Given 10 crystals of space group P6_3mc that contain fluorine, we look for one whose maximum atomic spin moment equals 2.9 μB within 0.2 μB, calculating candidates one by one with PBE+U in VASP.

The table lists the volume per atom of every candidate, taken from earlier calculations.

| candidate | volume per atom (Å³) |
|---|---|
| MnHg3OF6 | 14.66 |
| Rb3VF8 | 17.78 |
| RbKCrF6 | 16.82 |
| Cr3AgF10 | 15.73 |
| Mn3HgOF6 | 12.92 |
| Cs3VF8 | 20.50 |
| KV3F10 | 16.59 |
| K2MnF6 | 15.62 |
| CsKCrF6 | 18.57 |
| Ni4OF6 | 10.69 |

Earlier results for crystals of space group P6_3mc that contain fluorine show that those with a larger volume per atom mostly have a smaller maximum atomic spin moment. This guides the choice of the next candidate.

A first calculation, for RbKCrF6, yields a maximum atomic spin moment of 2.0 μB. This is too low, so a crystal with a smaller volume per atom is tried next: Cr3AgF10, whose volume per atom is 15.73 Å³. It gives 2.9 μB. The search therefore ends with this crystal.